We want to find the strain along [0001] under uniaxial stress at which GePb2C (R3m) has a mean nearest-neighbour distance of 2.4091 Å, give or take 0.0006 Å. To find it, we run PBEsol in VASP. We can only run the calculation at a fixed set of settings, namely -1.5, -0.75, 0, +0.75 and +1.5 %.

At 0 %, the first calculation comes out at 2.4135 Å.

The value so far is too high. We know that stretching a crystal usually moves its atoms apart, so the next setting should lie on the side that corrects this. That points to -0.75 %, which gives 2.4106 Å.

The last step helped but didn't get us there, so we push on to -1.5 %, which gives 2.4077 Å.

The search ends without a match. Settings -1.5 % and -0.75 % are neighbours, and the target of 2.4091 Å lies between their results, but neither result is within the tolerance. The closer of the two is -1.5 %, at 2.4077 Å. Drawing a straight line between the two results, the target would be reached at about -1.14 %.